The search covers 13 crystals that contain germanium, looking for a mean nearest-neighbour distance of 2.149 Å within 0.040 Å, and each candidate is calculated individually with PBE in GPAW. For all candidates the mean atomic mass is known in advance, as shown in the following table.

| candidate | structure | mean atomic mass (u) |
|---|---|---|
| GePb3C2 | I-4m2 | 120 |
| KNaGeAs2 | Ima2 | 57 |
| Ir2SiGe | P2_1 | 121 |
| SiGe3O8 | Cmmm | 31 |
| BePt2Ge | Heusler | 118 |
| MgTi2GeO6 | R3 | 29 |
| NaInGeS4 | P6_3 | 48 |
| YMn6Ge2Sn4 | P6/mmm | 80 |
| CdCuGe2O6 | R3 | 42 |
| Si6GeSnC8 | Cm | 28 |
| SrGeSn | P-6m2 | 93 |
| LaCrGe3 | P6_3/mmc | 82 |
| Si3Ge2Sn | P3m1 | 58 |

In earlier results for crystals that contain germanium, those with a higher mean atomic mass have mostly had a larger mean nearest-neighbour distance as well, and this guides the choice here. For the first candidate, MgTi2GeO6, the calculated mean nearest-neighbour distance is 1.946 Å. The value falls short, so the next choice is NaInGeS4, whose mean atomic mass of 48 u is higher. Its result is 2.372 Å. Following a linear estimate based on the last two results, a mean atomic mass near 38 u should hit the target. Among the candidates left, CdCuGe2O6 (42 u) is nearest and gives 1.957 Å. Going by the results so far and the rule that guided the search, the crystal we want should have a mean atomic mass somewhere between 42 u and 48 u, but none of the candidates still untried falls in that range. The closest result came from CdCuGe2O6, at 1.957 Å, so this is where the search ends after three runs.